At what biaxial strain in the (001) plane does the volume per atom of Sr2HfSnO6 (C2/m) reach 13.690 Å³, to within 0.030 Å³? We answer this with calculations using AM05 in VASP 6.6.1. Calculations can only be run at the following settings: -1, 0, +1 and +2 %.

A first run at 0 % yields 13.418 Å³. The current value is too low, and stretching a crystal usually gives it more volume. This points towards +1 %, where the result is 13.586 Å³. From a straight line through the two most recent points, the target lies near +1.6 %. At +2 %, the nearest available setting, the result is 13.758 Å³. Although 13.690 Å³ falls between the results for +1 % and +2 %, neither is close enough, and there is no setting between them to try. We therefore report +2 %, at 13.758 Å³, as the closest. Interpolating linearly between the two suggests the target would be reached at about +1.6 %.

All of the runs mentioned in this section are set out in the table below, in order of when they were carried out.

```
strain (%),volume per atom (Å³)
0,13.418
1,13.586
2,13.758
```